Solution: tuning the volume per atom of Ta4Al11Ni (C222) through the biaxial strain in the (001) plane

Question: for which biaxial strain in the (001) plane is the volume per atom of Ta4Al11Ni (C222) equal to 15.418 Å³, within 0.030 Å³? I settle it with calculations at the SevenNet-0 level in SevenNet 0.13.0. The settings available to me are -2, -1, 0, +1 and +2 %, and nothing in between.

The first run, at 0 %, gives 15.665 Å³. With the value too high, I use the fact that stretching a crystal usually gives it more volume and pick -2 % next. This gives 15.352 Å³.

With the target between the values at -2 % and 0 %, I go to -1 % and find 15.504 Å³. No setting meets the tolerance. -2 % and -1 % are neighbours and bracket the target of 15.418 Å³, yet both miss it. I take -2 % as the closest, with 15.352 Å³, and note that linear interpolation puts the target at about -1.6 %.